## Biaxial strain in the (0001) plane as a control on the mean nearest-neighbour distance of SiGe5N8 (R-3m)

Calculations with PBEsol in Quantum ESPRESSO serve to locate the biaxial strain in the (0001) plane at which SiGe5N8 (R-3m) reaches a mean nearest-neighbour distance of 1.8983 Å, within 0.0010 Å. The available settings were limited to -2.4, -1.6, -0.8 and 0 %.

The first run, at −1.6 %, gives 1.8899 Å. It is known that stretching a crystal usually moves its atoms apart. With the current value too low, this points to 0 %, and the result there is 1.9075 Å.

Drawing a straight line through the last two results puts the target at about −0.84 %. Of the available settings, −0.8 % is nearest, and it gives 1.8986 Å. That result lies close enough to 1.8983 Å, so no further run is needed.